**The Fermi velocity of crystals of space group C2/m: a screening for a specified value**

Calculations with PBEsol in GPAW are used to find which of 9 crystals of space group C2/m has a Fermi velocity of 6.4 ×10⁵ m/s to within 0.3 ×10⁵ m/s, treating one candidate at a time. The table below lists the volume per atom of each candidate, as obtained in earlier calculations.

| candidate | volume per atom (Å³) |
|---|---|
| Cu2PtRh | 13.107 |
| InSn | 25.849 |
| V2H | 9.379 |
| Al3Pt | 15.269 |
| AlCo2Ni | 11.064 |
| MgCuS2 | 16.971 |
| Al3Cu | 14.827 |
| In2Sn | 25.655 |
| RhRu | 13.469 |

In earlier results for crystals of space group C2/m, the Fermi velocities and volumes per atom mostly rise together: a larger volume per atom goes with a higher Fermi velocity. The search draws on this.

The search starts with InSn, for which the calculation gives 13.2 ×10⁵ m/s.

Because the result lies above the target, the choice falls on a crystal with a smaller volume per atom, namely MgCuS2 (16.971 Å³). The calculated value is 4.6 ×10⁵ m/s.

The result lies below the target. Moving to a larger volume per atom, the next candidate is In2Sn (25.655 Å³), which gives 11.7 ×10⁵ m/s.

After three runs, the search ends without a crystal at the target of 6.4 ×10⁵ m/s. The results obtained and the search rule place the expected volume per atom between 16.971 Å³ and 25.655 Å³, but no candidate that remains untested lies in that range. The nearest value was recorded for MgCuS2, at 4.6 ×10⁵ m/s.